We sought the pressure at which the lattice parameter b of TiTaSi3Ge (C2) reaches 8.315 Å, within 0.007 Å. The lattice parameter b was calculated with PBE in CP2K 2026.2. Only 0, 1.5, 3, 4.5 and 6 GPa are available as settings for the runs.

The run at 0 GPa gives 8.448 Å. It is known that pressure usually shortens the lattice parameters. The result so far was too high, so the next setting was 1.5 GPa. This gave 8.411 Å.

From a straight line through the last two results, the target lies at about 5.4 GPa. At 6 GPa, the closest setting, the value is 8.313 Å. This lies within the tolerance, which ends the search after three runs.